## Finding the share of Ta replaced by Nb at which TaN (WC type) reaches a chosen lattice parameter a

The aim here is to find the share of Ta replaced by Nb at which the lattice parameter a of TaN (WC type) reaches 2.9444 Å, within 0.0006 Å. This is done with calculations using r2SCAN in VASP. It should be kept in mind that runs are possible only at 0, 33.3, 66.7 and 100 %.

Starting at 66.7 %, the calculated value is 2.9486 Å. The result lies above the target, but with only one run it is not clear which way to move. A second run at 100 % gives 2.9525 Å. A linear estimate from the last two runs gives about 31 %. The next run is therefore made at 33.3 %, the nearest available setting, and gives 2.9446 Å. This meets the target of 2.9444 Å within the tolerance, and the search ends.

Below, the runs are shown together in one table, in the same order as they were carried out.

```
share replaced (%)   a (Å)
66.7                2.9486
100                 2.9525
33.3                2.9446
```